Screening crystals that contain zirconium for a target formation energy

The question was which of these 11 crystals that contain zirconium has a formation energy of −3.13 eV/atom, give or take 0.10 eV/atom. I ran the candidates one by one with MACE-MPA-0 in MACE 0.3.16.

Here is the mean nearest-neighbour distance of each candidate from earlier calculations.

\begin{tabular}{lrr}
\hline
candidate & structure & mean nearest-neighbour distance (Å) \\
\hline
Zr2TiWSi4 & Pm & 2.523 \\
Zr3CoPd2Ge3 & Amm2 & 2.587 \\
ZrGeSb & P4/nmm & 2.842 \\
Ba2SrCaZr4O12 & I4/mmm & 2.272 \\
ZrVSi2 & Pmmm & 2.673 \\
Zr2HfMoC2N2 & Pm & 2.242 \\
BaSrZrHfO6 & Pmmm & 2.264 \\
ZrHfSiO6 & P222\_1 & 1.777 \\
ZrMoN2 & R-3m & 2.237 \\
ZrSiO4 & P2\_1/c & 1.840 \\
Zr4NiPt3Ge4 & R3m & 2.614 \\
\hline
\end{tabular}

Among crystals that contain zirconium, a larger mean nearest-neighbour distance mostly goes with a higher formation energy. That guides the choice here. The first candidate was Zr4NiPt3Ge4. Its formation energy came out at −0.92 eV/atom. Too high. Next was ZrSiO4, with a smaller mean nearest-neighbour distance of 1.840 Å. The result was −3.01 eV/atom. A linear estimate from the last two results points to a mean nearest-neighbour distance near 1.796 Å. The closest remaining candidate is ZrHfSiO6 (1.777 Å). The result was −3.17 eV/atom. That matches −3.13 eV/atom within the tolerance. This is the one. It took three runs.